Calculations with PBEsol, performed with VASP 6.6.1, are used to establish at which share of Se replaced by S the band gap of Ga2TeSe (single layer) comes to 0.971 eV within 0.020 eV. The geometries had been obtained in advance by relaxation with PBE. The settings open to calculation are restricted to 0, 33.3, 66.7 and 100 %.

A first calculation is made at 0 %, giving 1.161 eV. A value that is too high was obtained in the first run, which used the end point of the range of settings. The remaining settings all lie on one side of it, and 33.3 % is taken next. It gives 1.065 eV.

A straight line through the last two runs reaches the target at about 66 %. The nearest available setting is 66.7 %, which gives 0.961 eV. This value lies within the tolerance of the target, so the search is concluded after three runs.